Which of 11 crystals of space group P-3m1 has an elastic constant C33 of 379.31 GPa, within 10.00 GPa? Candidates were calculated one at a time with MACE-MPA-0 in MACE. Values of the volume per atom from earlier calculations are given below for all candidates.

| candidate | volume per atom (Å³) |
|---|---|
| NiRh2 | 13.290 |
| HgPt2S3 | 20.351 |
| LuIn2BiO6 | 14.775 |
| TaNb2CN2 | 11.120 |
| ZrTi2Pb3O9 | 13.486 |
| Ba3ZrTi2O9 | 13.834 |
| Hf3Nb2SiN6 | 11.033 |
| WMo2N3 | 9.953 |
| Fe3Co2Ni | 11.690 |
| Ca2Zn5Ni5 | 15.432 |
| Sn3SeS2 | 26.002 |

Among crystals of space group P-3m1, earlier results had shown that the elastic constant C33 was mostly lower where the volume per atom was larger. The candidates were picked with this in mind. TaNb2CN2 came first and gave an elastic constant C33 of 441.04 GPa. Being too high, the result pointed to a larger volume per atom. Fe3Co2Ni (11.690 Å³) was calculated next and gave 377.59 GPa. This one fell within the tolerance and was taken as the result of the search for 379.31 GPa.